### Tuning the mean nearest-neighbour distance of NbMn (R-3m) by shear strain between [1-100] and [0001]

At which shear strain between [1-100] and [0001] does the mean nearest-neighbour distance of NbMn (R-3m) reach 2.5784 Å, within 0.0010 Å? Calculations with PBE in VASP answer this. Calculations can be done for 0, +1.5, +3 and +4.5 % and for no other setting.

The search begins with a run at 0 %, which gives 2.5883 Å. The first run at an extreme setting gave a value that was too high. This leaves settings on one side only. We therefore try +3 %. The result is 2.5691 Å. The last two runs, joined by a straight line, hit the target near +1.5 %. The closest available setting is +1.5 %, which gives 2.5787 Å. This is within the tolerance of the target, 2.5784 Å. The search ends here, after three runs.